The question is which of 10 crystals that contain antimony reaches a mean nearest-neighbour distance of 2.680 Å, with a tolerance of 0.050 Å. Candidates are calculated individually with LDA in SIESTA.

The candidates and their known mean atomic mass are as follows.

| candidate | structure | mean atomic mass (u) |
|---|---|---|
| SbPO4 | Cmmm | 36.12 |
| ScBiSb2Te6 | Pm | 126.31 |
| TaV2SbO10 | Pm | 40.33 |
| SrLi3AuSb2 | R3m | 78.42 |
| V6Bi3Sb | R3m | 105.44 |
| B3SbAs2 | P3m1 | 50.67 |
| AlSb | wurtzite | 74.37 |
| MgSiSbAs | I2_12_12_1 | 62.27 |
| SrHfBiSb5 | P4/mmm | 135.49 |
| LiSbTe2 | Pmma | 95.97 |

In earlier results for crystals that contain antimony, the mean atomic mass and the mean nearest-neighbour distance mostly rise together: a higher mean atomic mass comes with a larger mean nearest-neighbour distance. This is used to select candidates.

TaV2SbO10 is calculated first and gives 1.800 Å. To bring the value up, V6Bi3Sb is calculated next, with a higher mean atomic mass of 105.44 u. It yields 2.649 Å. The result matches the target of 2.680 Å within the tolerance, so this crystal is the one sought.